## The density of AlB3As2N6 (P3m1) as a function of pressure

The aim is to find, by calculation with rev-vdW-DF2 in VASP, the pressure for which the density of AlB3As2N6 (P3m1) equals 4.04 g/cm³ within 0.01 g/cm³. Calculations are available at 0, 1, 2 and 4 GPa and at no other settings.

The first run, at 0 GPa, gives 3.76 g/cm³. It is known that pressure raises the density. Given a value that is too low, the search turns to 2 GPa, where the result is 3.92 g/cm³. A linear estimate from the last two results puts the target near 3.5 GPa. The closest setting that can be used is 4 GPa, where the result is 4.04 g/cm³. Here the result agrees with the target of 4.04 g/cm³ to within the tolerance, and the search closes after three runs.